GeSnTeSe (Pm): finding the biaxial strain in the (001) plane that gives the wanted strain normal to the plane

For GeSnTeSe (Pm), which biaxial strain in the (001) plane gives a strain normal to the plane of 1.364 %? A result within 0.100 % counts. We find out with r2SCAN+rVV10 in VASP. Pick from -3, -1.5, +1.5 and +3 %. Those are the only settings we can run.

Our first setting is +3 %. It gives -1.451 %. With the value too low, we look to what we know: a crystal that is stretched in a plane usually gets thinner across it. This points to +1.5 %, which gives -0.666 %. Using a straight line through the last two runs, we expect the target near -2.4 %. The closest setting is -3 %, and it gives 1.433 %. This is close enough to the target of 1.364 %, and we stop after three runs.

The following table sums up the runs. Rows follow the order in which they were made.

```
strain (%)  normal strain (%)
3                      -1.451
1.5                    -0.666
-3                      1.433
```